Which of 10 crystals of space group P6_3/mmc has a maximum zone-centre phonon frequency without LO shift of 465 cm⁻¹, within a tolerance of 10 cm⁻¹? To answer this, the maximum zone-centre phonon frequency without LO shift of individual candidates is calculated in turn with optB86b-vdW in VASP 6.6.1.

The following table lists the volume per atom of the candidates, taken from earlier calculations.

| candidate | volume per atom (Å³) |
|---|---|
| MoS2 | 17.9 |
| Na3Bi | 30.6 |
| InC | 16.4 |
| LaZnSi | 22.2 |
| WSe2 | 20.6 |
| MoSe2 | 20.5 |
| Na3As | 24.8 |
| WS2 | 18.0 |
| Si | 20.3 |
| MoTe2 | 25.3 |

Among crystals of space group P6_3/mmc, a larger volume per atom has generally been found to accompany a lower maximum zone-centre phonon frequency without LO shift in earlier results. The selection of candidates is guided accordingly.

1. As the first candidate, InC is calculated, yielding a maximum zone-centre phonon frequency without LO shift of 481 cm⁻¹.
2. The result is above the target, which points to a crystal with a larger volume per atom. For MoS2, with a volume per atom of 17.9 Å³, the value obtained is 462 cm⁻¹.

The deviation from the target lies within the tolerance. This crystal is accordingly the one sought, found after two runs.